For AlB5N6 (P3m1), which strain along [1-100] under uniaxial stress brings the band gap to 3.377 eV, within 0.020 eV? We calculate it with PBE+D3, using SIESTA 5.4.2. Before these calculations, the structures had been relaxed with PBE. Any run has to use one of -2, -1, 0, +1 and +2 %. Settings in between are not available.

Run one, at +1 %: 3.322 eV. This is below the target, and one run is not enough to know which way to move. At 0 % the result is 3.276 eV. A straight line through the last two runs reaches the target at about +2.2 %. The nearest available setting is +2 %, and it gives 3.370 eV. This is close enough to 3.377 eV, within the tolerance. The search ends after three runs.